# Which of the crystals of four elements reaches the wanted maximum zone-centre phonon frequency without LO shift

This search goes through 12 crystals of four elements until one reaches a maximum zone-centre phonon frequency without LO shift of 751.6 cm⁻¹ within 70.0 cm⁻¹. Calculations use PBEsol in VASP, one candidate at a time. The mean atomic mass is available for each candidate beforehand:

<table>
<tr><th>candidate</th><th>structure</th><th>mean atomic mass (u)</th></tr>
<tr><td>LiAgPtSn</td><td>F-43m</td><td>107.15</td></tr>
<tr><td>Ba2TiSiO6</td><td>Fm-3m</td><td>44.66</td></tr>
<tr><td>AlIn3SbAs3</td><td>P3m1</td><td>89.75</td></tr>
<tr><td>CdGeH2O4</td><td>Pm</td><td>31.38</td></tr>
<tr><td>Ga2CuAgO4</td><td>P-6m2</td><td>46.86</td></tr>
<tr><td>HfTiSO</td><td>P3m1</td><td>68.60</td></tr>
<tr><td>LiIn3Sb2Te2</td><td>P-4m2</td><td>106.27</td></tr>
<tr><td>Mg2ZnC3N6</td><td>C2/m</td><td>19.51</td></tr>
<tr><td>In4SbAsP2</td><td>Cm</td><td>89.74</td></tr>
<tr><td>KPb2PCl2</td><td>P-6m2</td><td>92.56</td></tr>
<tr><td>YTi2S4I</td><td>P4/mmm</td><td>54.97</td></tr>
<tr><td>NbCu3Te3Se</td><td>R3m</td><td>93.16</td></tr>
</table>

The choice of candidate follows a trend seen in earlier results for crystals of four elements: a higher mean atomic mass mostly comes with a lower maximum zone-centre phonon frequency without LO shift. For CdGeH2O4, the first candidate, the calculated maximum zone-centre phonon frequency without LO shift is 2214.1 cm⁻¹. That is too high, so a crystal with a higher mean atomic mass comes next: NbCu3Te3Se, with a mean atomic mass of 93.16 u. It gives 298.5 cm⁻¹. A straight line through the last two results puts the target at a mean atomic mass of about 78.55 u. Of the remaining candidates, HfTiSO comes nearest (68.60 u) and gives 397.4 cm⁻¹. Below the target, so the search turns to a lower mean atomic mass. Ga2CuAgO4, at 46.86 u, yields 725.0 cm⁻¹. With this result, the sought crystal is found and the search is complete.